We searched for the share of Al replaced by In that brought the volume per atom of YAl3N4 (Cmmm) to 13.4 Å³, within 0.2 Å³, using PBE calculations performed with VASP. The grid of settings comprised 0, 33.3, 66.7 and 100 % only.

Starting at 66.7 %, we obtained 12.3 Å³.

As the first result lay below the target and its dependence on the setting was not yet known, the next run was made at 100 %. This gave 13.5 Å³. The value was within the tolerance, and the search was complete after two runs.